### Determination of the strain along [11-20] under uniaxial stress at which In2S3 (R-3c) attains a prescribed uniaxial stress

The strain along [11-20] under uniaxial stress at which the uniaxial stress of In2S3 (R-3c) attains 0.8 GPa, to within 0.1 GPa, is to be determined. For this purpose, calculations are carried out with PBEsol using VASP. The settings open to calculation are restricted to -1, -0.5, +0.5 and +1 %.

The first run, at -0.5 %, gives -0.4 GPa.

Because the current result is too low and more stretching needs more tensile stress, the search proceeds to +1 %. The value found there is 0.8 GPa. This is within the tolerance, and the search ends.